Which pressure gives MoN2 (P6_3/mmc) a basal-plane lattice thermal conductivity at 300 K of 124.91 W/(m K), within 2.00 W/(m K)? This is found by calculation, with r2SCAN in VASP. Runs are possible only at 0, 5, 10, 15 and 20 GPa.

The first run, at 20 GPa, gives 158.15 W/(m K). 15 GPa comes next and gives 147.82 W/(m K). The opening run, made at the end of the range, came out too high, which left only one direction to search. A straight line through the last two runs reaches the target at about 3.9 GPa. The nearest available setting, 5 GPa, gives 125.30 W/(m K). Target met. 5 GPa gives 125.30 W/(m K), after three runs in all.